The aim is to find the biaxial strain in the (001) plane at which the birefringence of MgS (rock salt) equals 0.0117 to within 0.0020. I use PBE calculations carried out with VASP. For this question I was limited to -1.5, 0, +1.5 and +3 %.

My first run, at +1.5 %, gives -0.0129. This is too low, and a single run does not show which direction to take, so I run a second calculation at -1.5 %. It gives 0.0129. This is close enough to 0.0117 to meet the tolerance, and I stopped there. I estimate by interpolation between the runs that 0.0117 exactly is reached at about -1.36 %.